The question is at which pressure the volume per atom of Cu (fcc) reaches 11.011 Å³, within 0.040 Å³. This is answered by calculations with PBEsol in Quantum ESPRESSO 7.5. Runs can only be performed at the following settings: 0, 4, 8 and 16 GPa.

The first run, at 0 GPa, gives 11.258 Å³. The value so far is too high. Since pressure lowers the volume per atom, the next run uses 4 GPa, which gives 10.993 Å³. That lies within the tolerance, and no further runs were needed. If the runs are interpolated, exactly 11.011 Å³ corresponds to about 3.73 GPa.